The target is a minimum direct gap of 2.2 eV, within 0.1 eV. The candidates are 15 crystals of 5 elements. Each is calculated in turn with LDA in VASP. Each candidate's mean nearest-neighbour distance was calculated before. The values are listed here.

| candidate | structure | mean nearest-neighbour distance (Å) |
|---|---|---|
| Cs2Cd2Sb2SeS5 | Cm | 2.674 |
| RbCaHfNbO6 | F-43m | 2.151 |
| LaNbSiGeO8 | I-4m2 | 1.777 |
| RbPbIBrCl | Pmmm | 3.098 |
| NaLiTaNbO6 | R3 | 1.964 |
| CsCaHfNbO6 | F-43m | 2.170 |
| CsRbAl2BrCl5 | Imm2 | 2.629 |
| KPbIBrCl | Pmmm | 3.093 |
| Y4ZrHfSi2O14 | Cm | 1.843 |
| HfSiGePbO8 | P-1 | 1.858 |
| CsPbIBrCl | Pmmm | 3.107 |
| CaLiHfNbO6 | F-43m | 2.128 |
| BaSrZrPbO6 | Pmmm | 2.236 |
| CsRbGa2BrCl5 | Imm2 | 2.653 |
| Ba3TaGa3Si2O14 | P321 | 1.849 |

Among crystals of 5 elements, a larger mean nearest-neighbour distance mostly goes with a smaller minimum direct gap. Earlier results show this. We use it to pick the next candidate. We start with Cs2Cd2Sb2SeS5. The result is 1.3 eV. This is too low. So a crystal with a smaller mean nearest-neighbour distance comes next. That is CsCaHfNbO6, with a mean nearest-neighbour distance of 2.170 Å. It gives 2.4 eV. The linear estimate from the last two results is a mean nearest-neighbour distance of about 2.262 Å. The closest remaining candidate is BaSrZrPbO6, with 2.236 Å. Its result is 2.2 eV. This crystal fits. The search is complete after three runs.